To find the biaxial strain in the (0001) plane at which AlGa5P6 (P3m1) attains a density of 3.689 g/cm³, within 0.006 g/cm³, we performed a series of PBE calculations with ABINIT 10.8.3. Since runs are possible only at -1, -0.5, 0, +0.5 and +1 %, the answer is restricted to these values.

The search started from +1 %, which gives a value of 3.657 g/cm³. It is known that stretching a crystal usually lowers its density. As the current result was too low, this pointed to 0 % as the next setting, and the run there gave 3.717 g/cm³.

A straight line through the last two results reaches the target at about +0.47 %. The nearest available setting is +0.5 %, which gives 3.687 g/cm³. This value lies within the tolerance, so the search was complete after three runs.